### Finding the thickness of a film with (010) faces at which NbVO5 (Cm) attains a chosen band gap

This section concerns the thickness of a film with (010) faces needed for the band gap of NbVO5 (Cm) to reach 2.21 eV, within a tolerance of 0.03 eV. I ran PBE calculations in VASP 6.6.1 at successive settings. Calculations can be carried out only at the following settings: 3.7, 5.6, 7.5 and 9.3 Å.

The first run, at 5.6 Å, gave 2.06 eV. The result is too low, but one point cannot show the direction of change, so I added a run at 9.3 Å. This gave 1.69 eV. The last step moved the wrong way, so I next tried 3.7 Å, on the other side, which gave 2.21 eV. The value at 3.7 Å, 2.21 eV, satisfies the target. This required three runs altogether.